We look for the pressure at which Ta2WMoN4 (P3m1) has a volume per atom of 10.22 Å³ (to within 0.01 Å³), using PET-OMAD-S in UPET 0.3.1. Runs can be performed at 0, 2, 4 and 8 GPa, but not at any intermediate setting.

We start at 0 GPa, which gives 10.28 Å³.

The result so far is too high. Since pressure lowers the volume per atom, we move to 4 GPa, which gives 10.16 Å³.

By a linear estimate the target lies near 2.0 GPa. The nearest setting we can use is 2 GPa, which gives 10.22 Å³.

That result meets the target of 10.22 Å³ within the tolerance, and we stop after three runs.